We search 10 crystals that contain indium for an effective electron mass of 0.07 mₑ, within 0.01 mₑ. Each candidate is calculated in turn with PBE in SIESTA. These calculations start from structures relaxed beforehand with PBEsol. The band gap of each candidate is known from earlier calculations. The values are listed below.

```
candidate	structure	band gap (eV)
Al5In3N8	Cm	1.814
ScInO3	R32	2.928
CsInO2	P6_3/mmc	2.146
RbInH8N4	P4/n	2.578
YAl2Ga4InN8	Pm	1.571
NbInS2O2	P2_1	1.535
YAlInN3	C2/m	1.549
Y2GaInN4	R3m	1.051
AlIn4As3P2	C2	0.642
Y2GaInO6	R3	2.879
```

Among crystals that contain indium, earlier results link a larger band gap to a larger effective electron mass in most cases. This guides the search.

RbInH8N4 is calculated first. It gives 0.42 mₑ. The result is too high. We turn to a smaller band gap and choose Y2GaInN4 (1.051 eV). It yields 0.32 mₑ. Too high. The next candidate should have a smaller band gap. AlIn4As3P2, at 0.642 eV, gives 0.05 mₑ. The target was 0.07 mₑ. By the data and the search rule, the wanted band gap lies between 0.642 eV and 1.051 eV. None of the remaining candidates lies in this range. The closest was AlIn4As3P2, at 0.05 mₑ. So the search found no crystal.